**Which of the crystals that contain arsenic has the wanted band gap**

Here the question is which of 13 crystals that contain arsenic gives a band gap of 1.050 eV. A deviation of 0.050 eV is allowed. The band gap is calculated candidate by candidate, using LDA+SOC in GPAW 26.7.0. A separate method was used for the structures. They were relaxed with PBEsol first. Each candidate comes with a known mean atomic mass. The values are listed here.

| candidate | mean atomic mass (u) |
|---|---|
| In3AuAs2Se2 (P-4m2) | 106.2 |
| Al3As2P (Cm) | 43.6 |
| Ga3As2P (Pmm2) | 65.0 |
| Ga2AsP (P3m1) | 61.3 |
| Al2Ga2AsP3 (P3m1) | 45.2 |
| Ga4As3P (Amm2) | 66.8 |
| In3AsP2 (P3m1) | 80.2 |
| AlB3As2P2 (Cm) | 33.9 |
| In3CuAs2Se2 (P-4m2) | 89.5 |
| AlGa3As2P2 (Cm) | 56.0 |
| Ga3AsP2 (P3m1) | 57.7 |
| Ga3Sb3As2N4 (P3m1) | 65.0 |
| GaInSbAs (P3m1) | 95.3 |

For crystals that contain arsenic, earlier results link two properties. When the mean atomic mass is higher, the band gap is mostly smaller. The search follows this trend. Start with Ga3As2P. The calculation gives 0.650 eV. The value is too low. The next crystal, Al3As2P, has a lower mean atomic mass: 43.6 u. It gives 1.226 eV. A linear estimate from the last two results gives a mean atomic mass of about 50.1 u. Al2Ga2AsP3 is nearest among those left. Its mean atomic mass is 45.2 u, and it gives 1.198 eV. The value is too high. The next crystal, AlGa3As2P2, has a higher mean atomic mass: 56.0 u. It gives 1.080 eV. The search ends here. This crystal is the one sought.